A search of crystals of space group P3m1 for a chosen longitudinal speed of sound

Calculations with PET-OMat-S in UPET are used, one candidate at a time, to find which of 10 crystals of space group P3m1 reaches a longitudinal speed of sound of 3.138 km/s, allowing 0.100 km/s.

For each candidate the mean nearest-neighbour distance is already known from earlier calculations, and these values are collected in the following table.

```
candidate	mean nearest-neighbour distance (Å)
Ni3PtSiGe	2.41
CoRhBiAs	2.54
Ta2CoCuSn2	2.62
TiVCrN3	2.06
Al3NiCuRu	2.53
Cd2HgTe2S	2.72
Mg2ZnTe2S	2.61
YAlN2	2.01
NbMoSiC	2.31
Al2BAs2P	2.25
```

Within crystals of space group P3m1, previous results suggest that a larger mean nearest-neighbour distance usually comes with a lower longitudinal speed of sound, so the mean nearest-neighbour distance serves as a guide.

The first candidate is CoRhBiAs, with a calculated longitudinal speed of sound of 3.965 km/s. To bring the result down, a crystal with a larger mean nearest-neighbour distance is needed, and Ta2CoCuSn2, with a mean nearest-neighbour distance of 2.62 Å, gives 4.127 km/s. The rule of thumb fails for Ta2CoCuSn2, whose result lies further from the target than before. Evidently the mean nearest-neighbour distance is not the only factor, and the search proceeds. As the result is too high, the search moves to a larger mean nearest-neighbour distance and takes Cd2HgTe2S (2.72 Å), which comes out at 3.075 km/s. With this the result falls inside the tolerance, which identifies the crystal that was looked for.